### Tuning the volume per atom of Ga2O3 (C2/m) by biaxial strain in the (001) plane

For Ga2O3 (C2/m), the volume per atom depends on the biaxial strain in the (001) plane. This search finds the biaxial strain in the (001) plane that gives a volume per atom of 10.60 Å³, within 0.03 Å³. The calculations are done with PET-MAD-S 1.6+D3(BJ) in UPET 0.3.1. Only the settings 0, +1.2, +2.4 and +3.6 % are available for runs.

The first run is at +2.4 %. It gives 10.78 Å³. The value so far is too high. Since stretching a crystal usually gives it more volume, the next setting is taken from the side this points to. That setting is +1.2 %. It gives 10.60 Å³. This value lies within the tolerance. The search is complete after two runs.